A search among crystals that contain ruthenium for a specified density

Which of 13 crystals that contain ruthenium has a density of 6.3 g/cm³, within 0.2 g/cm³? The density is calculated for one candidate at a time with r2SCAN in the unnamed plane-wave code. The table below gives the known mean atomic mass for every candidate.

```
candidate    structure  mean atomic mass (u)
RuSb         rock salt                111.41
Cd2Ru           P6/mmm                108.63
CoRu3       Cu3Au type                 90.54
Ru2Si             Pnma                 76.74
LuRu2Si2        I4/mmm                 86.66
Al2Ru             Fddd                 51.68
AlRu         rock salt                 64.03
NaRu3       Cu3Au type                 81.55
RuBi       zinc blende                155.02
RuTe              Imm2                114.33
RuSe       zinc blende                 90.02
Al2Ru           P6/mmm                 51.68
RuSi             P2_13                 64.58
```

In earlier results for crystals that contain ruthenium, the mean atomic mass and the density mostly rise together, so that a higher mean atomic mass tends to accompany a higher density. This informs the choice of candidate. The first result, for AlRu, is 7.1 g/cm³. Being too high, the last result points to a lower mean atomic mass. Al2Ru (Fddd), with 51.68 u, is calculated next and gives 6.2 g/cm³. With this result inside the tolerance, the crystal is identified and the search stops.